For ZrTiSn2S8 (single layer), we search for the biaxial strain in its plane that brings the minimum direct gap to 0.23 eV within 0.01 eV. Each run is a PBE calculation in VASP 6.6.1. Only the settings 0, +1, +2 and +4 % can be computed, and the search is restricted to these values.

The first run, at +4 %, gives 0.42 eV.

Because the first run already sat at the end of the range and came out too high, every remaining setting lies on one side of it. We therefore continued with +1 % and obtained 0.23 eV. Since this is within the tolerance, we stop here.